### The biaxial strain in the (10-10) plane that gives FeNi2O3 (P-3m1) a chosen volume per atom

Runs with PBEsol in VASP determine the biaxial strain in the (10-10) plane at which FeNi2O3 (P-3m1) has a volume per atom of 9.10 Å³, within 0.01 Å³. Only the settings -0.8, 0, +0.8 and +1.6 % are available for this search.

The search begins at 0 %, which yields 9.06 Å³. The current value is too low. It is known that stretching a crystal usually gives it more volume. This points the search to +1.6 %, and the run there gives 9.16 Å³. A straight line through the two latest results meets the target near +0.64 %. The closest available setting is +0.8 %, which gives 9.10 Å³. This lies within the tolerance, so the search stops here.